**A crystal with the wanted minimum direct gap among crystals that contain indium**

Among 15 crystals that contain indium, I look for one with a minimum direct gap of 4.408 eV, within 0.200 eV, calculating one candidate at a time with HSE06 in the unnamed code. The structures come from an earlier relaxation with PBE, not with the method used here. Here is the known mean atomic mass of every candidate.

```
candidate,structure,mean atomic mass (u)
YScInN3,P3m1,48.5
ZnAlInO4,R3m,38.7
AlIn2Sb3,P3m1,103.7
ScInN2,P4/nmm,46.9
AlGaIn2As4,P3m1,78.3
InHO,Fddd,43.9
AlGaInAs3,P3m1,72.7
InB3O6,C2,24.3
Ga3In2As5,C2,81.3
GaIn4P5,I-4m2,68.4
ScGaIn2O6,R3,44.0
AlGaIn2N4,P3m1,47.8
ScInO3,R32,41.6
ScInSi2O7,C2,29.8
Y3InN4,R-3m,54.7
```

For crystals that contain indium, earlier results show the minimum direct gap mostly falling as the mean atomic mass rises. I use this to pick the next candidate.

First comes AlGaIn2N4. Its minimum direct gap is 1.445 eV.

The result falls short, so a crystal with a lower mean atomic mass comes next. For InB3O6 (24.3 u) I get 5.246 eV.

A linear estimate places the target at a mean atomic mass near 29.5 u. Among the remaining crystals, ScInSi2O7 with 29.8 u is closest. It gives 5.243 eV.

Since the result lies above the target, I pick ScInO3, whose mean atomic mass is higher at 41.6 u. It gives 4.540 eV.

This meets the target 4.408 eV within the tolerance, and the search ends with this crystal.